### Picking one of the films that contain calcium by its density of states near the Fermi level

To find which of 10 films that contain calcium had a density of states near the Fermi level of 0.647 states/eV per atom (tolerance 0.020 states/eV per atom), I calculated the density of states near the Fermi level candidate by candidate using the unnamed plane-wave code with PBEsol.

I started from the mean nearest-neighbour distance values that earlier calculations had produced for the candidates:

| candidate | crystal structure | film | mean nearest-neighbour distance (Å) |
|---|---|---|---|
| BaCaLi4(10-10) | – | 11 Å, Ba at the surface | 3.139 |
| CaMnBi2(100) | P4/nmm | 9.0 Å | 2.837 |
| CaLa2Lu3(11-20) | – | 11 Å, Ca at the surface | 3.345 |
| CaLi2(10-10) | – | 11 Å, Ca at the surface | 3.171 |
| Ca5Co6Pd4Si10(100) | – | 10 Å, Pd at the surface | 2.417 |
| CaRuO3(100) | Pnma | 11.1 Å | 2.010 |
| Ca5Zn4Co6Si10(100) | – | 10 Å, Zn at the surface | 2.428 |
| CaFe2P2(100) | I4/mmm | 5.7 Å | 2.318 |
| CaVO3(100) | – | 8 Å, O at the surface | 1.924 |
| CaZnNiP2(100) | I-4m2 | 5.8 Å | 2.411 |

Among films that contain calcium, earlier results showed mean nearest-neighbour distance and density of states near the Fermi level mostly rising together: a larger mean nearest-neighbour distance usually meant a higher density of states near the Fermi level. This guided the choice.

The first candidate was CaZnNiP2(100), and its density of states near the Fermi level came out as 0.448 states/eV per atom. The result was below the target, so the next candidate needed a larger mean nearest-neighbour distance. I chose Ca5Zn4Co6Si10(100) (2.428 Å), which gave 0.598 states/eV per atom. Since the value was too low, I went for CaMnBi2(100), with a larger mean nearest-neighbour distance of 2.837 Å. It came out at 0.656 states/eV per atom. That was within the tolerance of the target, so this crystal was the one I was looking for.